## Locating the biaxial strain in the (001) plane that sets the mean nearest-neighbour distance of NiCu2Sn (Cmcm)

The question was at which biaxial strain in the (001) plane the mean nearest-neighbour distance of NiCu2Sn (Cmcm) comes to 2.534 Å, within 0.001 Å. We answered it with PBEsol calculations in SIESTA. Only the settings -1, -0.5, 0, +0.5 and +1 % can be computed.

The starting point was 0 %, which gave 2.543 Å. So far the result is too high. It is known that stretching a crystal usually moves its atoms apart. The search therefore moves to -1 %. There the value is 2.533 Å. This meets the tolerance. In total, the search required two runs.